Calculations with GPAW at the PBE level are applied to 13 crystals that contain tantalum, one at a time, to find a crystal whose density of states near the Fermi level is 0.434 states/eV per atom within 0.030 states/eV per atom.

The volume per atom of each candidate is known from earlier calculations and is listed in the following table.

| candidate | structure | volume per atom (Å³) |
|---|---|---|
| HfTa2O6 | P-3m1 | 10.56 |
| Hf2TaC3 | P-3m1 | 12.10 |
| TaNbS5 | Amm2 | 24.73 |
| TiTaW2 | Pmmm | 16.59 |
| TaNbS5 | I4mm | 34.50 |
| TaCu | P4/nmm | 15.44 |
| Ta3NbN4 | Pmm2 | 10.92 |
| Ta2Al3Ru3 | Pmmm | 15.23 |
| TiTaGe2 | Pmm2 | 16.63 |
| TaNb2C3 | Immm | 11.23 |
| TaNbMo2P4 | Amm2 | 15.26 |
| TaGaGeC | P3m1 | 17.50 |
| TiTaAg2 | P4/mmm | 17.40 |

Since earlier results for crystals that contain tantalum show that those with a larger volume per atom mostly have a higher density of states near the Fermi level, the volume per atom of each candidate offered a guide to where its density of states near the Fermi level would lie.

The search starts with TaNbS5 (Amm2), for which the calculation gives 0.583 states/eV per atom.

The value lies above the target, which points to a candidate whose volume per atom is smaller. For TaGaGeC, with 17.50 Å³, the result is 0.422 states/eV per atom.

This value matches the target of 0.434 states/eV per atom within the tolerance, so this crystal is the one sought.